At what strain along a shortest lattice vector under uniaxial stress does the ionisation energy of GeSe (single layer) reach 4.450 eV, within 0.010 eV? Calculations with PBEsol in VASP answer this question. Runs are possible at 0, +0.75, +1.5 and +2.25 % and at no other setting.

Starting at 0 %, we obtain 4.293 eV. With the first run at the edge of the range and its value too low, one side of the range is closed. The next run is at +0.75 %. Its value is 4.354 eV. A straight line through the last two runs reaches the target at about +1.93 %. The nearest available setting is +2.25 %, and it gives 4.471 eV. Since the target falls between the values at +0.75 % and +2.25 %, we try +1.5 %. The result is 4.413 eV. No available setting meets the target of 4.450 eV. The two neighbouring settings +1.5 % and +2.25 % give results on either side of it. Both miss the tolerance. The nearest result is that of +2.25 %, which gives 4.471 eV. Linear interpolation places the target at about +1.98 %.